# Determination of the strain along [100] under uniaxial stress at which AlInCu2Se4 (I-4) reaches a target uniaxial stress

Objective: find the strain along [100] under uniaxial stress at which the uniaxial stress of AlInCu2Se4 (I-4) reaches 1.33 GPa within 0.10 GPa. Each run is a PET-OMat-S calculation in UPET. Runs are available only at the following settings: -3, -1.5, +1.5 and +3 %.

The initial calculation at −1.5 % yields −0.57 GPa.

Because more stretching needs more tensile stress, and the value obtained so far is too low, the search moves to +1.5 %. This run gives 0.62 GPa.

The last two results, joined by a straight line, put the target near +3.3 %. The run is made at +3 %, the closest available setting, and gives 1.27 GPa.

The result agrees with the target of 1.33 GPa within the tolerance. The search is complete after three runs.